Among 15 films that contain niobium, we searched for one with a density of states near the Fermi level of 0.39 states/eV per atom to within 0.04 states/eV per atom. Each candidate was calculated in turn with PBEsol as implemented in the unnamed code.

Earlier calculations provide the mean nearest-neighbour distance for every candidate. These values are given in the following table.

| candidate | crystal structure | film | mean nearest-neighbour distance (Å) |
|---|---|---|---|
| TaNbC2(010) | R-3m | 6.3 Å | 2.120 |
| Nb8In(110) | I4/mmm | 6.9 Å | 2.766 |
| Nb8Au(110) | I4/mmm | 20.5 Å | 2.788 |
| NbNi4P2(001) | P4_2/mnm | 7.0 Å | 2.251 |
| NbWSi2C4(11-20) | P3m1 | 6.3 Å | 1.887 |
| TaNb2VRu4(010) | – | 12 Å, V at the surface | 2.556 |
| ZrHfNbN3(11-20) | P3m1 | 9.5 Å | 2.129 |
| NbAl3(100) | I4/mmm | 3.8 Å | 2.637 |
| Ta2NbTe6(010) | C2/m | 7.2 Å | 2.637 |
| Nb4CN(010) | P2_1/m | 7.8 Å | 2.092 |
| NbWSi(001) | – | 10 Å, Si at the surface | 2.610 |
| NbPSe(001) | Immm | 6.2 Å | 2.486 |
| NbC(110) | rock salt | 7.9 Å | 2.142 |
| Nb5V2(100) | C2/m | 13.9 Å | 2.575 |
| NbMoN2(11-20) | P-6m2 | 7.2 Å | 2.095 |

The search is guided by a trend seen in earlier results for films that contain niobium. In these, a larger mean nearest-neighbour distance is mostly accompanied by a higher density of states near the Fermi level.

For the first candidate, NbAl3(100), the density of states near the Fermi level came out as 0.98 states/eV per atom. Since the value was above the target, we chose a crystal with a smaller mean nearest-neighbour distance. The choice was ZrHfNbN3(11-20), at 2.129 Å, which gave 0.43 states/eV per atom. It is therefore the crystal that was looked for. The search required two runs.